**Matching a required minimum direct gap among crystals of space group Pnma**

Which of 9 crystals of space group Pnma reaches a minimum direct gap of 4.41 eV, within 0.10 eV? Candidates are calculated one after another with PBE in SIESTA. All structures had been relaxed with PBEsol before these calculations.

The table gives the known mean atomic mass of every candidate.

| candidate | mean atomic mass (u) |
|---|---|
| LiMgPO4 | 18.03 |
| TiSO5 | 22.85 |
| K2SnO3 | 40.82 |
| PbZrO3 | 69.28 |
| SrCO3 | 29.53 |
| BaCO3 | 39.47 |
| BaZrS3 | 64.95 |
| BaHfTe3 | 139.72 |
| LiZnPO4 | 23.90 |

In earlier results for crystals of space group Pnma, the mean atomic mass and the minimum direct gap mostly move in opposite directions. A candidate with a higher mean atomic mass is therefore expected to have a smaller minimum direct gap.

1. First run: BaZrS3, giving 0.93 eV.
2. To raise the value, LiMgPO4 (mean atomic mass 18.03 u, so lower) is tried: 5.69 eV.
3. Estimating linearly, the target corresponds to a mean atomic mass of about 30.65 u. SrCO3, at 29.53 u, is run next and gives 4.46 eV.

This is close enough to 4.41 eV. The crystal sought has been found after three runs.